Among 12 crystals of 5 elements, I looked for one with a band gap of 3.986 eV, within 0.200 eV. I calculated the band gap with r2SCAN in VASP, one candidate at a time. All structures come from an earlier relaxation with PBE, and I used them as they were. The table below gives the known mean atomic mass of every candidate.

| candidate | structure | mean atomic mass (u) |
|---|---|---|
| Co2Ni4PtIrSi8 | Pm | 60.3 |
| Zn4Hg4TeSe3S4 | P3m1 | 97.3 |
| NaLi2C3N3O3 | Cm | 13.6 |
| TaCuAg2Te2S2 | Cmm2 | 97.4 |
| ZrHfGeSnO8 | I-4 | 49.1 |
| HfSi2GeN4O2 | P1 | 39.5 |
| KNaPt4Se3S3 | Cm | 98.0 |
| ZrHfNb2VN5 | Imm2 | 57.7 |
| InBiSb2Te4Se2 | Pm | 123.6 |
| Na2AlInSi4O12 | C2 | 24.6 |
| LiTaNbAgO6 | R3 | 48.5 |
| Li2ZrAlBO6 | R3m | 21.7 |

Earlier results show that, among crystals of 5 elements, a higher mean atomic mass mostly goes with a smaller band gap. This guided which candidate I tried next.

I calculated Zn4Hg4TeSe3S4 first. The result was 0.443 eV. The value lies below the target, so I went on to Na2AlInSi4O12, whose mean atomic mass is lower (24.6 u). It gave 4.925 eV. From a linear estimate through the last two results, the target lies near a mean atomic mass of 39.8 u. The closest remaining candidate is HfSi2GeN4O2, at 39.5 u. It gave 4.118 eV. This crystal is the one I was looking for, so the search ends here.